# Reaching a set minimum direct gap in Si5Ge6Sn (P-4m2) by varying the shear strain between [110] and [001]

The question is which shear strain between [110] and [001] gives Si5Ge6Sn (P-4m2) a minimum direct gap of 0.77 eV, to within 0.01 eV. I answered it with HSE06@PBE calculations in GPAW. All structures had been relaxed with PBE before these runs. Runs are only available at 0, +1.12, +2.25 and +3.38 %.

A first run at 0 % gives 0.86 eV. The value from the first run, at the edge of the available settings, is too high. That leaves one direction only, and +2.25 % gives 0.81 eV.

Drawing a straight line through the last two results gives about +4.1 %. At +3.38 %, the closest setting, the result is 0.77 eV. This is within the tolerance, and the search is done.